Aim: among 10 elemental crystals, find one with a bulk modulus of 56.49 GPa, within 6.00 GPa. Candidates are calculated one by one with PBE+D3(BJ) in VASP.

Earlier calculations give the volume per atom of each candidate, as listed below.

```
candidate,structure,volume per atom (Å³)
K,fcc,69.0
C,diamond,5.6
Sn,diamond,35.5
Se,Pm-3m,21.8
Se,P3_221,24.4
Ba,fcc,60.6
In,I4/mmm,26.1
As,bcc,18.2
Cd,fcc,21.4
Cu,fcc,11.4
```

Earlier results suggest a rule for elemental crystals. Those with a larger volume per atom mostly show a lower bulk modulus, and the next candidate is picked accordingly. Se (P3_221) is calculated first and gives 27.64 GPa. Since the value is too low, Cd is chosen for its smaller volume per atom of 21.4 Å³. Its result is 55.37 GPa. This crystal is the one sought. The search is complete after two runs.